## Determination of the biaxial strain in the (001) plane at which YSc6InN8 (Cmmm) reaches a specified density

The aim is to determine the biaxial strain in the (001) plane for which YSc6InN8 (Cmmm) attains a density of 4.90 g/cm³, within a tolerance of 0.02 g/cm³. The calculations are carried out in UPET 0.3.1 with PET-OMAD-S. Calculations are available only at the following settings: 0, +1.5, +3 and +4.5 %.

At 0 %, the initial calculation yields 5.18 g/cm³. So far the result is too high. It is known that stretching a crystal usually lowers its density. The search therefore moves to +1.5 %, which yields 5.07 g/cm³. A linear estimate based on the last two results places the target near +3.8 %. The closest setting that can be used is +4.5 %, and it yields 4.84 g/cm³. Since the target falls between the values obtained at +1.5 % and +4.5 %, an intermediate setting, +3 %, is tried next. The result is 4.95 g/cm³. Although the target of 4.90 g/cm³ lies between the results for +3 % and +4.5 %, two adjacent settings, neither result is within the tolerance, and no further setting remains. Of the two, +3 % is closer, with 4.95 g/cm³. A linear estimate places the target at about +3.7 %.